The question addressed here is what biaxial strain in the (001) plane gives NbRuO4 (Cmmm) a volume per atom of 11.499 Å³, to within 0.030 Å³. Each step is a calculation with MACE-MPA-0, carried out in MACE. The available settings are limited to -2.4, -1.2, 0, +1.2 and +2.4 %.

The search begins at 0 %, which yields 11.666 Å³. It is known that stretching a crystal usually gives it more volume. As the value at this point was too high, −2.4 % was chosen next and returned 11.364 Å³. From a linear estimate the target should lie at roughly −1.3 %. The run is made at −1.2 %, the closest available setting, and returns 11.516 Å³. As this is close enough to the target of 11.499 Å³, no further runs were needed.